Calculations with r2SCAN in VASP 6.6.1 were used to find at which pressure the lattice parameter a of CsKMgSe2 (P-4m2) came to 4.6946 Å, within 0.0100 Å. Calculations could be carried out only at 0, 1.5, 3 and 4.5 GPa.

A first calculation at 0 GPa yielded 4.8542 Å. 3 GPa was tried next and gave 4.6941 Å. It had been chosen because the value was too high and because pressure usually shortens the lattice parameters.

This met the tolerance, and the search stopped after two runs. By interpolation between the runs, a result of exactly 4.6946 Å would correspond to about 2.99 GPa.